Screening crystals that contain bismuth for a target shear modulus

Out of 10 crystals that contain bismuth, I wanted one whose shear modulus came to 90.3 GPa within 2.0 GPa. I ran PBE calculations in Quantum ESPRESSO 7.5, one candidate after another.

Earlier calculations had given the volume per atom for every candidate, listed below.

| candidate | volume per atom (Å³) |
|---|---|
| ScBi (rock salt) | 27.3 |
| YPtBi (half-Heusler) | 25.5 |
| NaLaBiI (P4/mmm) | 36.3 |
| Zr4Co4Bi3Sb (P-43m) | 19.7 |
| GaBiO3 (cubic perovskite) | 11.9 |
| NaBiF4 (R-3m) | 15.8 |
| LaBi (NiAs type) | 38.2 |
| BiF3 (ReO3 type) | 23.8 |
| Sc2AlBiO6 (R-3) | 12.6 |
| LaScAlBiO6 (R3) | 13.4 |

In earlier results for crystals that contain bismuth, the shear modulus was mostly lower when the volume per atom was larger, which I used to pick the next candidate. First I calculated BiF3. Its shear modulus was 22.5 GPa. Since the value was too low, I went for GaBiO3, with a smaller volume per atom of 11.9 Å³. It came out at 89.5 GPa. With this crystal inside the tolerance, the search was complete after two runs.